Searching among crystals of space group C2/m for a chosen longitudinal speed of sound

Which of 13 crystals of space group C2/m has a longitudinal speed of sound of 7.454 km/s, within 0.200 km/s? To answer this, the longitudinal speed of sound of one candidate after another is calculated with PET-OMAD-S in UPET 0.3.1.

For each candidate, the volume per atom has been computed before. The following table lists these values.

```
candidate	volume per atom (Å³)
HfTiMo2C4	10.6
BaSrAl8	22.3
Sc5InN6	11.4
ScInN2	11.9
Zr4ZnPt	19.5
InPt4Sb	19.1
ZrHf5N6	11.4
LaSc6GaN8	11.9
NbW2Mo	16.0
Li2HF	8.0
InCuTe2	23.9
ZrHfTi2S8	20.4
Ti2W3	15.6
```

Earlier results for crystals of space group C2/m show that those with a larger volume per atom mostly have a lower longitudinal speed of sound. This trend guides the choice of the next candidate.

The first calculation, for BaSrAl8, yields a longitudinal speed of sound of 4.889 km/s.

As the result falls short of the target, we turn to a crystal with a smaller volume per atom, namely Ti2W3 (15.6 Å³), which yields 4.547 km/s.

The result for Ti2W3 moved away from the target, contrary to the rule of thumb, so the volume per atom is evidently not all that counts. The search continues. To raise the value toward the target, we move to a smaller volume per atom with HfTiMo2C4, whose volume per atom is 10.6 Å³. Its result is 7.433 km/s.

This crystal meets the requirement, and the search is complete after three runs.